Search over share of Se replaced by S for a target band gap in YbSe (rock salt)

The aim here is to find the share of Se replaced by S at which YbSe (rock salt) has a band gap of 2.303 eV, within 0.010 eV. The band gap was calculated with r2SCAN+rVV10 in VASP. Before these calculations, the structures were relaxed with a different method, r2SCAN. The setting can take only the values 0, 25, 50, 75 and 100 %, and no other values were available for the calculations.

At 75 %, the first calculation yields 2.361 eV. This lies above the target. To learn in which direction the value changes, a second run was made at 25 %, giving 2.266 eV.

Fitting a straight line to the last two points gives an estimate of about 44 %. The next run is at the nearest available setting, 50 %, and gives 2.299 eV. With this, the target of 2.303 eV is met within the tolerance, and the search is finished after three runs.